## Finding the share of S replaced by Se that gives BiSCl (Pnma) its wanted formation energy

Which share of S replaced by Se gives BiSCl (Pnma) a formation energy of −0.8581 eV/atom, within 0.0030 eV/atom, is the question here, and calculations with PET-OMat-S+D3(BJ) in UPET 0.3.1 settle it. Runs are available at 0, 25, 50, 75 and 100 % and at no other settings.

We begin at 75 % and obtain −0.8064 eV/atom. This is too high, and a single run does not show which way to go, so a second run follows at 100 %. It gives −0.7933 eV/atom. The step takes us away from the target, so the next run goes the opposite way, to 50 %, and yields −0.8198 eV/atom. The direction is right, but the step falls short. At 25 %, further along, we obtain −0.8386 eV/atom. A further step in the same direction, to 0 %, follows and gives −0.8600 eV/atom. The value now falls within the tolerance, which ends the search after five runs. From an interpolation between the runs, exactly −0.8581 eV/atom falls at about 2.2 %.